Among 11 crystals of space group I-42m that contain tellurium, one with a band gap of 1.231 eV within 0.050 eV is sought. Candidates are calculated one after another using AM05 in SIESTA. Already known for all candidates is the mean atomic mass, shown in the table below.

| candidate | mean atomic mass (u) |
|---|---|
| TiCdCu2Te4 | 100 |
| Cu2HgPbTe4 | 131 |
| Mg2GaAgTe4 | 92 |
| CdCu2SnTe4 | 109 |
| CdCu2PbTe4 | 120 |
| AlCd2AgTe4 | 109 |
| AlCd2AuTe4 | 120 |
| AlCd2CuTe4 | 103 |
| NaAlCd2Te4 | 98 |
| LiAlCd2Te4 | 96 |
| GaIn3Te4 | 116 |

The choice of candidates rests on a trend seen in earlier results for crystals of space group I-42m that contain tellurium, where a higher mean atomic mass mostly comes with a smaller band gap.

The first candidate is Cu2HgPbTe4, with a band gap of 0.000 eV. The value lies below the target. The search therefore moves to CdCu2SnTe4, with a lower mean atomic mass of 109 u, and obtains 0.000 eV. A result below the target calls for a crystal with a lower mean atomic mass. The next candidate, Mg2GaAgTe4 (92 u), gives 1.224 eV. This crystal thus meets the target of 1.231 eV within the tolerance and ends the search after three runs.